Among 9 crystals that contain cadmium, we are looking for one whose longitudinal speed of sound is 4.107 km/s, to within 0.050 km/s. Each candidate is calculated in turn with PET-OMat-S in UPET 0.3.1.

For each candidate, the volume per atom is already known from earlier calculations. The values are collected in the following table.

```
candidate           volume per atom (Å³)
MgZnCd2Se4 (Amm2)                 27.492
Cd5Hg3SeS7 (R3m)                  26.898
InCd2CuS4 (I-42m)                 23.843
MgZn2CdSe4 (P-42m)                25.930
CdNi3C (Pm-3m)                    11.463
ZnCdCu2O4 (Cm)                    13.074
Y2MgCdNi (Cmmm)                   23.438
BaSrCd4Si4 (Cm)                   23.981
CdAgAsS3 (Cc)                     23.631
```

For crystals that contain cadmium, earlier results point to an opposite trend: a larger volume per atom mostly means a lower longitudinal speed of sound. That trend guides our choice.

The search opens with CdNi3C, whose calculated longitudinal speed of sound is 5.527 km/s.

The value lies above the target, so we turn to Y2MgCdNi, whose volume per atom of 23.438 Å³ is larger. It comes out at 4.111 km/s.

With that, this crystal meets the target of 4.107 km/s, and no further candidates need checking.